Setting the volume per atom of HfW2 (cubic Laves) by adjusting the strain along [111] under uniaxial stress

Problem: find the strain along [111] under uniaxial stress for which the volume per atom of HfW2 (cubic Laves) is 17.807 Å³, within 0.007 Å³. Method: calculations with PBEsol, carried out in the unnamed plane-wave code. Keep in mind that the crystal can be computed at -1, -0.5, 0, +0.5 and +1 % only.

At 0 %, the first calculation gives 17.873 Å³. The value so far is too high. Since stretching a crystal usually gives it more volume, the next setting to try is -1 %, which gives 17.803 Å³.

No more runs are needed, since this result is within the tolerance of the target. If we interpolate between the runs, exactly 17.807 Å³ corresponds to about -0.943 %.